The task is to find the thickness of a film with (110) faces at which PbSe (rock salt) has an electron affinity of 3.774 eV, within 0.040 eV. The calculations use r2SCAN in the unnamed code. Before these calculations, all crystal structures had been relaxed with PBEsol. Runs are possible only at 4.4, 8.7, 13.1 and 17.5 Å.

The first run, at 8.7 Å, gives 3.534 eV. This is below the target. To learn which way to go, a second run is made at 17.5 Å. It gives 3.846 eV. The target lies between the results at 8.7 Å and 17.5 Å. So the next run is at 13.1 Å, between them. It gives 3.758 eV. This matches the target of 3.774 eV within the tolerance. The search stops here.